The question was which of 8 crystals that contain bismuth had a density of states at the Fermi level of 7.898 states/eV per atom, within 0.030 states/eV per atom. We calculated the density of states at the Fermi level one candidate at a time, with PBE in FLEUR. The geometries came from an earlier relaxation with PBEsol.

The mean atomic mass was already known for every candidate. It is listed below.

```
candidate	mean atomic mass (u)
Mg2TaBiN4 (I-4m2)	62
Nd2GaAu2Bi (P-6m2)	160
SrHfBi2Sb4 (P4/mmm)	146
Al2BiP (R-3m)	73
ScBi (rock salt)	127
Mg2NbBiN4 (I-4m2)	51
Gd2GaAu2Bi (P-6m2)	165
FeMoBiP (P3m1)	98
```

Among crystals that contain bismuth, a higher mean atomic mass had mostly gone with a higher density of states at the Fermi level in earlier results. We used this to choose.

We started with ScBi. It gave 0.187 states/eV per atom. This was too low. We picked Nd2GaAu2Bi, with a higher mean atomic mass of 160 u. The result was 7.919 states/eV per atom. This crystal met the target of 7.898 states/eV per atom. The search ended.